Task: find the strain along [100] under uniaxial stress at which Fe3Co2Ni (Cmmm) has a transverse strain of -1.192 % (tolerance 0.100 %). Method: PBEsol, in VASP 6.6.1. Restriction: the setting is limited to -3, -1.5, +1.5 and +3 %.

Run 1 (-3 %): 1.217 %. It is known that a crystal that is stretched in one direction usually shrinks across it. With the value too high, the search moves to +1.5 %, which gives -0.561 %. The linear estimate is about +3.1 %, and the nearest setting available is +3 %. It gives -1.150 %. The target is -1.192 %, and this result is within the tolerance. Total: three runs.